Which of 11 crystals that contain aluminium has a formation energy of −0.5462 eV/atom, within 0.0100 eV/atom? The formation energy is calculated with PBE in GPAW, one candidate at a time.

Known mean nearest-neighbour distance of the candidates, from earlier calculations, is listed below.

```
candidate    structure  mean nearest-neighbour distance (Å)
Al4SbAsP2           Cm                               2.4374
Al2CoMo         P4/mmm                               2.5352
HfVAlC            P3m1                               2.3029
La2Al8Fe        P4/mmm                               2.8300
AlGa2In2Sb5       Imm2                               2.7233
BaLaAl8           Cmmm                               2.8051
AlCuPtAs        Pmn2_1                               2.4835
V4AlC3        P6_3/mmc                               2.1273
Ti3AlO6             R3                               1.9559
NaAlGe          P4/nmm                               2.8111
Hf4AlGa         P4/mcc                               2.8021
```

Earlier results show a pattern for crystals that contain aluminium. Those with a larger mean nearest-neighbour distance mostly also have a higher formation energy, which guides the next pick.

1. For AlCuPtAs, the first candidate, the result is −0.3211 eV/atom.
2. The result exceeds the target, so the search moves to a smaller mean nearest-neighbour distance: Al4SbAsP2 (2.4374 Å) yields −0.4316 eV/atom.
3. Too high, so next is HfVAlC, with its smaller mean nearest-neighbour distance (2.3029 Å). It comes out at −0.5487 eV/atom.

That matches the target of −0.5462 eV/atom, so this is the crystal sought. The search ends after three runs.